Picking a crystal with a set effective hole mass from crystals of space group R3m

Calculations with PBE, run in VASP 6.6.1, are made one candidate at a time to find which of 11 crystals of space group R3m reaches an effective hole mass of 0.905 mₑ, within 0.100 mₑ.

The table lists the band gap of each candidate, taken from earlier calculations.

| candidate | band gap (eV) |
|---|---|
| ScInCdO4 | 1.23 |
| MgAlInO4 | 2.47 |
| Li4CuAgP2 | 0.65 |
| LiSbTe2 | 0.38 |
| Sc2ZnO4 | 2.80 |
| Li7AgAuN3 | 0.40 |
| MgAlGaO4 | 2.77 |
| SrCaPt3O8 | 0.75 |
| GeTe | 0.55 |
| AlAuAsCl | 0.90 |
| NaCNO | 4.43 |

For crystals of space group R3m, earlier results suggest that the band gap and the effective hole mass tend to rise together. Candidates with a larger band gap are therefore expected to have a larger effective hole mass.

1. The search begins with Sc2ZnO4. Its effective hole mass is 1.033 mₑ.
2. The result lies above the target. The next candidate therefore has a smaller band gap: MgAlGaO4, at 2.77 eV, which gives 0.974 mₑ.

That matches the target of 0.905 mₑ, so this is the crystal that was sought.